Target: a mean nearest-neighbour distance of 2.653 Å for TiVSiGe (Pmm2), within 0.004 Å. Setting: biaxial strain in the (001) plane. Method: PBE in VASP. For this, the options are 0, +1.2, +2.4 and +3.6 %, with nothing outside that list.

The search opens with a run at 0 %. The result is 2.574 Å. So far the result is too low, and stretching a crystal usually moves its atoms apart. That points to +1.2 %, and the run there gives 2.598 Å. A linear estimate from the last two runs points to about +4.0 %. The closest setting we can use is +3.6 %, and it gives 2.651 Å. That is within tolerance of the target, so the search stops here after three runs.

The table below lists every run described above, in the order in which it was made.

| strain (%) | mean nearest-neighbour distance (Å) |
|---|---|
| 0 | 2.574 |
| 1.2 | 2.598 |
| 3.6 | 2.651 |